# Finding the pressure that gives Sn6SeS5 (Amm2) a chosen density

At which pressure does the density of Sn6SeS5 (Amm2) reach 5.727 g/cm³, within 0.010 g/cm³? Calculations with PBEsol in VASP 6.6.1 answer this. The possible settings are 0, 0.5, 1 and 2 GPa. Values between them were not calculated.

The first run is made at 0 GPa. The result is 5.606 g/cm³. So far the value was too low. The search moved to 1 GPa because pressure raises the density. This run gave 5.732 g/cm³. This is within the tolerance, and the search ended.